The aim is to find the pressure at which the volume per atom of RuPbO3 (cubic perovskite) reaches 11.84 Å³, within 0.03 Å³. This is determined from PBEsol calculations in the unnamed plane-wave code. No runs can be made at settings other than 0, 2.5, 5, 7.5 and 10 GPa.

Starting at 0 GPa, the result is 12.13 Å³.

So far the result is too high. It is known that pressure lowers the volume per atom. This points to 2.5 GPa as the next setting, and it gives 11.97 Å³.

Fitting a straight line to the last two results puts the target near 4.5 GPa. The run is made at 5 GPa, the nearest available setting, giving 11.83 Å³.

The value falls inside the tolerance, which ends the search.